Which of 14 crystals of space group R3m that contain carbon has a basal-plane product of resistivity and mean free path of 9.100 ×10⁻¹⁶ Ω m², within 0.400 ×10⁻¹⁶ Ω m²? Runs with PBEsol in GPAW 26.7.0 test one candidate at a time.

The candidates and their Fermi velocity, as known from earlier calculations, are as follows.

```json
[
  {"candidate": "Ta2GaC", "mean Fermi velocity (×10⁵ m/s)": 5.42},
  {"candidate": "TaWC", "mean Fermi velocity (×10⁵ m/s)": 5.14},
  {"candidate": "WMoC", "mean Fermi velocity (×10⁵ m/s)": 5.82},
  {"candidate": "TiNbC", "mean Fermi velocity (×10⁵ m/s)": 3.32},
  {"candidate": "NbWC", "mean Fermi velocity (×10⁵ m/s)": 5.05},
  {"candidate": "HfTaCN", "mean Fermi velocity (×10⁵ m/s)": 7.80},
  {"candidate": "Zr2CN", "mean Fermi velocity (×10⁵ m/s)": 4.49},
  {"candidate": "TaNbCN", "mean Fermi velocity (×10⁵ m/s)": 7.78},
  {"candidate": "Hf2CN", "mean Fermi velocity (×10⁵ m/s)": 5.28},
  {"candidate": "TaVC2", "mean Fermi velocity (×10⁵ m/s)": 3.37},
  {"candidate": "ZrTaCN", "mean Fermi velocity (×10⁵ m/s)": 7.67},
  {"candidate": "TaGeC2", "mean Fermi velocity (×10⁵ m/s)": 4.45},
  {"candidate": "MoSiC2", "mean Fermi velocity (×10⁵ m/s)": 3.09},
  {"candidate": "GaMo2C", "mean Fermi velocity (×10⁵ m/s)": 4.59}
]
```

Earlier data on crystals of space group R3m that contain carbon: Fermi velocity and basal-plane product of resistivity and mean free path mostly move in opposite directions. So a higher Fermi velocity points to a smaller basal-plane product of resistivity and mean free path. This guides the selection.

TaVC2 is calculated first. The basal-plane product of resistivity and mean free path is 10.349 ×10⁻¹⁶ Ω m². The last result is too high, so the search moves to a higher Fermi velocity. TaGeC2 (4.45 ×10⁵ m/s) gives 18.882 ×10⁻¹⁶ Ω m². This step went away from the target, although the rule of thumb said otherwise. So the Fermi velocity does not explain everything. TaGeC2 is set aside, and the search continues. Since the value is too high, HfTaCN is calculated next for its higher Fermi velocity of 7.80 ×10⁵ m/s. The result is 7.675 ×10⁻¹⁶ Ω m². A straight line through the last two results puts the target at a Fermi velocity of about 7.37 ×10⁵ m/s. Of the candidates left, ZrTaCN comes nearest with 7.67 ×10⁵ m/s, and it gives 8.022 ×10⁻¹⁶ Ω m². This is too low. The next choice is WMoC, whose Fermi velocity is lower, at 5.82 ×10⁵ m/s. It gives 7.315 ×10⁻¹⁶ Ω m². The result of WMoC contradicts the rule of thumb. It lies further from the target. The Fermi velocity is not the only factor. The search goes on. Since the result is too low, the next candidate should have a lower Fermi velocity. We take TaWC (5.14 ×10⁵ m/s) and get 9.158 ×10⁻¹⁶ Ω m². This crystal meets the target. The search is complete.